What pressure brings the volume per atom of Hf3Ti3C4 (P3m1) to 12.4 Å³? We accept anything within 0.1 Å³ and find it with PET-OMAD-S calculations in UPET 0.3.1. The settings we can run are 0, 4, 8, 12 and 16 GPa, and those are the only ones available to us.

At 0 GPa, our first calculation comes out at 13.6 Å³. The value so far is too high. We know that pressure lowers the volume per atom, so the next setting should be on the side this points to. That is 8 GPa, and it gives 13.0 Å³. If we draw a straight line through the last two points, it hits the target near 16.0 GPa. So we run at 16 GPa, the closest available setting, and get 12.4 Å³. That is within the tolerance, and the search stops after three runs.